## Which of the crystals of two elements comes closest to the wanted volume per atom

This page tracks a search through 11 crystals of two elements for a volume per atom of 12.1 Å³ within 0.8 Å³, with each candidate calculated separately in the unnamed code at the rVV10 level. We already have the mean atomic mass for all candidates, and it is listed here.

```
candidate       mean atomic mass (u)
CO2 (I-42d)                     14.7
PbI2 (R-3m)                    153.7
SnS (Pnma)                      75.4
ZnS (P6_222)                    48.7
H21C20 (P-1)                     6.4
V2O5 (P2_1/m)                   26.0
FeCl2 (C2/m)                    42.2
HgS (P3_221)                   116.3
Ge2Te (P2_1/m)                  91.0
Si2C3 (R3m)                     18.4
MoTe2 (Pa-3)                   117.0
```

Among crystals of two elements, a higher mean atomic mass has mostly gone together with a larger volume per atom in earlier results. We use this to choose the next candidate. Starting with H21C20, the volume per atom is 8.8 Å³. Below target. The next choice is Si2C3, with a higher mean atomic mass of 18.4 u. Its result is 10.3 Å³. Fitting a straight line through the two most recent results gives a mean atomic mass of about 32.8 u, and the nearest remaining candidate, V2O5 at 26.0 u, yields 11.6 Å³. With this result the search is complete, as this crystal is the one we set out to find.